**Finding the biaxial strain in the (001) plane that gives ZrTiPd2Si4 (Pm) a set density**

Find, with PBEsol in VASP, the biaxial strain in the (001) plane that gives ZrTiPd2Si4 (Pm) a density of 6.322 g/cm³ within 0.005 g/cm³. The available settings are -1.5, -0.75, 0, +0.75 and +1.5 %, and no others.

A first run at 0 % yields 6.335 g/cm³.

Because stretching a crystal usually lowers its density, a value that is too high calls for +1.5 %. Result: 6.285 g/cm³.

Bracketed by 0 % and +1.5 %, the target is sought at +0.75 %, which gives 6.311 g/cm³.

The target 6.322 g/cm³ lies between the results for 0 % and +0.75 %, but neither is within the tolerance. Closest is +0.75 %, with 6.311 g/cm³. A straight line between the two reaches the target at about +0.41 %.